Task: tune the pressure until ScAs (rock salt) has a product of resistivity and mean free path of 34.808 ×10⁻¹⁶ Ω m², within 0.200 ×10⁻¹⁶ Ω m². All runs are PBEsol in the unnamed plane-wave code. The available settings are limited to 0, 2, 4 and 8 GPa, and the answer must be sought among these.

We started at 0 GPa and got 37.438 ×10⁻¹⁶ Ω m².

Since the first run already used an extreme setting and its value was too high, the search can only move one way. 2 GPa is next and gives 36.053 ×10⁻¹⁶ Ω m².

Drawing a straight line through the last two points puts the target near 3.8 GPa. So next is 4 GPa: 34.876 ×10⁻¹⁶ Ω m².

This falls within the tolerance of the target, and the search ends after three runs.